For Hf2Ti2NbC5 (Imm2), the biaxial strain in the (001) plane is sought at which the volume per atom equals 10.910 Å³ within a tolerance of 0.020 Å³. The volume per atom is calculated with PBEsol using VASP. Calculations are available only at -1, 0, +1 and +2 %.

Starting at 0 %, the calculation gives 11.068 Å³.

The value obtained so far is too high. Since stretching a crystal usually gives it more volume, the next setting is −1 %, which gives 10.905 Å³.

This is within the tolerance of the target, and the search ends here.

Interpolated between the calculated points, exactly 10.910 Å³ would be attained at about −0.97 %.